Finding the pressure at which HfTi2NbSi4 (Pmmm) reaches a target change in volume per atom

For HfTi2NbSi4 (Pmmm), the pressure is varied until the change in volume per atom comes to -1.970 %, within 0.200 %. The calculations use r2SCAN in VASP. The choice of setting is restricted to 2.5, 5, 7.5 and 10 GPa.

Starting at 10 GPa gives -6.502 %. Too low at the extreme setting, so the next run moves inward. At 5 GPa the result is -3.593 %. A straight line through the last two runs reaches the target at about 2.2 GPa. The nearest available setting is 2.5 GPa, which gives -1.919 %. This is within the tolerance, and the search ends after three runs.

All runs described above are listed below in the order in which they were made.

```json
[
  {"pressure (GPa)": 10, "change in volume (%)": -6.502},
  {"pressure (GPa)": 5, "change in volume (%)": -3.593},
  {"pressure (GPa)": 2.5, "change in volume (%)": -1.919}
]
```